Goal: find the strain along [1-100] under uniaxial stress that gives In4Se3S (P3m1) a minimum direct gap of 0.39 eV, to within 0.01 eV. Each run is a PBE+D3 calculation in Quantum ESPRESSO 7.5. The relaxed structures come from PBE+D3(BJ). The search is limited to -1, -0.5, 0, +0.5 and +1 %. Runs at other settings are not possible.

First run: +1 %, giving 0.32 eV. The first run used an end setting and gave a value that was too low. Only settings on one side remain. The next is 0 %, which gives 0.39 eV. The value is close enough. The search ends after two runs.